Screening crystals of three elements for a given effective hole mass

Using GPAW with PBE, the effective hole mass is calculated for candidates from 10 crystals of three elements, one at a time, until one reaches 0.4 mₑ within 0.1 mₑ. Note on method: the structures were relaxed with LDA ahead of, and independently of, the calculations reported here.

Earlier calculations give the following values of minimum direct gap for the candidates.

| candidate | structure | minimum direct gap (eV) |
|---|---|---|
| ZrGeO4 | Cmmm | 1.508 |
| Ga4AsP3 | Amm2 | 1.472 |
| AlInS3 | P6_3/mmc | 1.313 |
| InBN2 | P3m1 | 0.873 |
| HfGeO4 | Cmmm | 1.783 |
| Mg3ZnSe4 | P3m1 | 2.047 |
| Mg3ZnO4 | P3m1 | 2.190 |
| GaAlSb2 | Cm | 0.421 |
| Tl2TeCl6 | Fm-3m | 2.437 |
| RbLaO2 | R-3m | 3.367 |

Among crystals of three elements, a larger minimum direct gap has mostly gone with a larger effective hole mass in earlier results. This trend is used to choose which candidate to try.

Starting with AlInS3 gives an effective hole mass of 0.8 mₑ.

With the value above the target, a candidate with a smaller minimum direct gap is needed, and InBN2 (0.873 eV) gives 0.4 mₑ.

This crystal is therefore the one being looked for.